The aim is the pressure that brings the mean nearest-neighbour distance of Rb2SrSnIBr5 (Pmmm) to 3.066 Å, within 0.003 Å. Calculations with LDA in SIESTA answer this. Calculations are available only at 0, 0.5, 1 and 2 GPa.

Starting at 0 GPa, the result is 3.084 Å. The value so far is too high. Since pressure usually brings the atoms closer together, the next setting is 1 GPa, which gives 3.048 Å. A straight line through the last two runs reaches the target at about 0.50 GPa. The nearest available setting, 0.5 GPa, gives 3.065 Å. The result matches the target of 3.066 Å within tolerance, and no further runs are needed.